# Finding the biaxial strain in the (0001) plane that gives ZnHgSn2O6 (R3) a chosen minimum direct gap

The aim is to find the biaxial strain in the (0001) plane that gives ZnHgSn2O6 (R3) a minimum direct gap of 0.53 eV, to within 0.01 eV. Runs with PBE in Quantum ESPRESSO settle the question. Runs are available only at the following settings: -1.2, 0, +1.2 and +2.4 %.

The first calculation is done at 0 % and comes out at 0.61 eV. Too high so far. To find out which way to move, a second run is done at −1.2 %, with a result of 0.67 eV. From a straight line through the two latest results, the target should be reached at roughly +1.6 %. At +1.2 %, the nearest setting available, the result is 0.53 eV. That falls within the tolerance, which completes the search in three runs.